# Adjustment of biaxial strain in the (001) plane to set the maximum zone-centre phonon frequency without LO shift of TiN (rock salt)

This section determines, by PBE calculations in VASP, the biaxial strain in the (001) plane that brings the maximum zone-centre phonon frequency without LO shift of TiN (rock salt) to 526.9 cm⁻¹ within 2.0 cm⁻¹. Calculations are available only at the following settings: 0, +1.2, +2.4 and +3.6 %.

A first calculation at 0 % returns 505.6 cm⁻¹.

An extreme setting was used first and gave a value below the target. The search is thus confined to the settings on the opposite side, of which +2.4 % is taken next. It yields 527.8 cm⁻¹.

The tolerance is met, and no further runs are needed. The search took two runs.